# A search for a given density among crystals of space group P1 that contain oxygen

In this exercise, the density of 12 crystals of space group P1 that contain oxygen is calculated one at a time with PBEsol in the unnamed code until one comes within 0.200 g/cm³ of 4.893 g/cm³. Below, the known mean atomic mass of each candidate is listed:

<table>
<tr><th>candidate</th><th>mean atomic mass (u)</th></tr>
<tr><td>Li8SeS3O16</td><td>17</td></tr>
<tr><td>SiO2</td><td>20</td></tr>
<tr><td>SiGe3N4O2</td><td>33</td></tr>
<tr><td>ZrTiSi2O8</td><td>27</td></tr>
<tr><td>ZrHf2Si3O12</td><td>40</td></tr>
<tr><td>Y2TaNbO8</td><td>48</td></tr>
<tr><td>Ge3Se5O</td><td>70</td></tr>
<tr><td>Y5In3O12</td><td>49</td></tr>
<tr><td>TaV3O10</td><td>35</td></tr>
<tr><td>Mg4AlIn3P4O20</td><td>29</td></tr>
<tr><td>TaNbV2O10</td><td>38</td></tr>
<tr><td>TaNbO5</td><td>51</td></tr>
</table>

Among crystals of space group P1 that contain oxygen, earlier results show that a higher mean atomic mass mostly goes with a higher density. We use this to choose the next candidate.

The search begins with SiGe3N4O2, whose density is 4.155 g/cm³.

That is too low, so the next candidate should have a higher mean atomic mass: ZrHf2Si3O12, with 40 u. It gives 4.303 g/cm³.

Next, a linear estimate from the last two results gives a mean atomic mass of about 68 u, so Ge3Se5O (70 u) is calculated. It gives 4.758 g/cm³.

This crystal matches the target of 4.893 g/cm³ within the tolerance, so it is the one we were looking for.